At which biaxial strain in the (001) plane does the volume per atom of Fe3Co2Pt (Imma) reach 12.325 Å³, within 0.009 Å³? PBE calculations in VASP 6.6.1 answer this. Only -0.5, 0, +0.5 and +1 % are available as settings for the runs.

Starting point: 0 %, giving 12.386 Å³.
The value so far is too high. Since stretching a crystal usually gives it more volume, the next setting is -0.5 %, which gives 12.326 Å³.
The result is close enough to 12.325 Å³, and the search ends here.